A mean nearest-neighbour distance of 2.541 Å, to within 0.020 Å, is sought among 11 crystals that contain molybdenum. One candidate at a time is calculated with MACE-MPA-0 in MACE.

Known values of the mean atomic mass are given for all candidates in the following table.

| candidate | structure | mean atomic mass (u) |
|---|---|---|
| Co2MoB4 | Immm | 36.72 |
| Cr2MoCN2 | Amm2 | 39.99 |
| MoN | P6_3mc | 54.98 |
| TaW2Mo | P4/mmm | 161.15 |
| Mn5Ir2Mo | Amm2 | 94.39 |
| Zr2HfMoS8 | C2/m | 59.45 |
| CrMo3C2N2 | P-3m1 | 48.99 |
| HfTa2Mo2C5 | C2/m | 79.23 |
| TiMo3N2 | Imm2 | 60.62 |
| Zr3Al2MoN2 | P3m1 | 56.45 |
| Ta2NbMoC4 | Cmm2 | 74.85 |

For crystals that contain molybdenum, a larger mean nearest-neighbour distance has mostly been found together with a higher mean atomic mass in earlier results, and candidates are chosen on this basis.

The first candidate is HfTa2Mo2C5, and its mean nearest-neighbour distance comes out as 2.196 Å.

As the value lies below the target, Mn5Ir2Mo is selected, having a higher mean atomic mass of 94.39 u. It gives 2.541 Å.

The search is ended here, since this crystal is the one sought. It was found after two runs.